## The density across crystals that contain selenium: a search for one value

Which of 11 crystals that contain selenium has a density of 8.369 g/cm³, within 0.200 g/cm³? We calculate the density with MS2 in GPAW, one candidate at a time. For each candidate, the table gives the known mean atomic mass.

\begin{tabular}{lrr}
\hline
candidate & structure & mean atomic mass (u) \\
\hline
KLaSe2 & R-3m & 84.0 \\
Pb2TeSe & R-3m & 155.2 \\
RbLaSe2 & R-3m & 95.6 \\
CsAuSe & Cmcm & 136.3 \\
RbAuSe & Cmcm & 120.5 \\
Pb2SeS & R-3m & 131.4 \\
MgSe & wurtzite & 51.6 \\
NaLaSe2 & R-3m & 80.0 \\
Zn3Te2Se & P3m1 & 88.4 \\
Sn3Te2Se & P-3m1 & 115.1 \\
Na2Se & antifluorite & 41.7 \\
\hline
\end{tabular}

The choice follows a trend seen in earlier results for crystals that contain selenium. Those with a higher mean atomic mass mostly have a higher density.

The first candidate is RbAuSe. It gives 6.087 g/cm³.

We need a higher value, so we choose Pb2TeSe, with a higher mean atomic mass of 155.2 u. Its result is 8.338 g/cm³.

So this is the crystal we want. The search takes two runs in total.